This search uses TASK in VASP to calculate the effective hole mass of 11 crystals of three elements, one at a time, until one comes to 0.72 mₑ within 0.08 mₑ. Before these calculations, the crystal structures were relaxed with r2SCAN. For every candidate, earlier calculations provide the band gap, listed below.

| candidate | band gap (eV) |
|---|---|
| InPO4 (I4_1/amd) | 5.11 |
| TeSO6 (R-3) | 2.28 |
| MgHgO2 (R-3m) | 2.78 |
| TiSnO3 (P2_1/m) | 2.71 |
| Mn3MoO6 (R-3) | 0.54 |
| LiTaO2 (P6_3/mmc) | 2.26 |
| YScN2 (Pmmn) | 0.93 |
| Al2Se2S (Imm2) | 3.68 |
| TiCdN2 (P3m1) | 1.31 |
| Mg4Bi2O (I4/mmm) | 1.28 |
| Ga2Se2S (Imm2) | 2.64 |

In earlier results for crystals of three elements, a larger effective hole mass mostly came with a larger band gap, so the band gap serves as a guide.

1. The search opens with YScN2, and the result is 0.37 mₑ.
2. That is too low, so a crystal with a larger band gap is next: Mg4Bi2O, whose band gap is 1.28 eV. It gives 0.31 mₑ.
3. The value for Mg4Bi2O drifted away from the target despite its band gap. So band gap is not all that matters, and the search carries on. Since the value falls short, we turn to TiCdN2, with a larger band gap of 1.31 eV. The result is 0.40 mₑ.
4. The result is below the target. Moving to a larger band gap, we try TeSO6 (2.28 eV), which gives 2.37 mₑ.
5. Above target. Next is LiTaO2, chosen for its smaller band gap (2.26 eV), and it gives 0.66 mₑ.

That matches 0.72 mₑ closely enough, so this crystal is the one.